I have 8 crystals of space group Pnnm that contain nitrogen to choose from, and I want one with a lattice parameter c of 2.966 Å within 0.010 Å. I compute the lattice parameter c for one candidate at a time, with PBEsol in VASP. Here is the mean atomic mass of every candidate, known in advance.

<table>
<tr><th>candidate</th><th>mean atomic mass (u)</th></tr>
<tr><td>Zr2CN</td><td>52.1</td></tr>
<tr><td>Hf2CN</td><td>95.7</td></tr>
<tr><td>SiN</td><td>21.0</td></tr>
<tr><td>Hf2N</td><td>123.7</td></tr>
<tr><td>Ti2CN</td><td>30.4</td></tr>
<tr><td>HfMoN2</td><td>75.6</td></tr>
<tr><td>CN</td><td>13.0</td></tr>
<tr><td>Zr2N</td><td>65.5</td></tr>
</table>

I used a trend from earlier results for crystals of space group Pnnm that contain nitrogen. Those with a higher mean atomic mass mostly also have a larger lattice parameter c.

The first calculation, for Zr2N, gives 3.275 Å. Since the result is too high, I moved to SiN, whose mean atomic mass is lower at 21.0 u. The result is 2.888 Å. Drawing a straight line through the two latest results suggests a mean atomic mass of roughly 30.0 u. The closest remaining crystal is Ti2CN, at 30.4 u, which yields 2.963 Å. This crystal meets the target of 2.966 Å, and I stopped the search here.